Finding a target maximum atomic spin moment in crystals of two elements

We search 15 crystals of two elements for one with a maximum atomic spin moment of 3.043 μB, within 0.100 μB. Each candidate is calculated separately with r2SCAN+rVV10 in VASP. All crystal structures had been relaxed with PBE before these calculations. For each candidate, the density of states near the Fermi level is known from earlier calculations:

```
candidate   structure  DOS within 0.2 eV of the Fermi level (states/eV per atom)
FeNi             R-3m                                                       0.91
Fe3Ni2           C2/m                                                       0.75
MnFe        CsCl type                                                       0.84
Fe3N           P6_322                                                       0.60
FePt           P4/mmm                                                       0.61
Ni3Au           Fm-3m                                                       1.04
CoPd3      Cu3Au type                                                       1.55
Mn3Pt      Cu3Au type                                                       0.97
Fe2As          P4/nmm                                                       0.68
TiSn            P-3m1                                                       0.79
CrTe        rock salt                                                       0.37
ZrCu        CsCl type                                                       1.41
CoPd             R-3m                                                       1.09
Mg7V            Fm-3m                                                       0.65
FePd           P4/mmm                                                       0.62
```

Earlier results show a trend for crystals of two elements. A higher density of states near the Fermi level usually comes with a smaller maximum atomic spin moment. We choose candidates with this in mind. For CoPd, the first candidate, the maximum atomic spin moment is 2.115 μB. Too low. Next is MnFe, whose density of states near the Fermi level is lower, at 0.84 states/eV per atom. The result is 2.985 μB. That matches 3.043 μB. The search ends after two runs.